Calculations with LDA in GPAW 26.7.0 serve to establish the biaxial strain in the (010) plane at which WMo (Cmmm) attains a mean nearest-neighbour distance of 2.6737 Å, within 0.0010 Å. The available runs are restricted to the settings 0, +1.5, +3 and +4.5 %.

The first run, at 0 %, gives 2.6989 Å. Because the initial run was made at the extreme setting and its value was too high, the search could continue in one direction only. At +1.5 % the value is 2.6901 Å.

A straight line through the last two runs reaches the target at about +4.3 %. The nearest available setting is +4.5 %, which gives 2.6736 Å. This meets the target within the tolerance, and the search is concluded.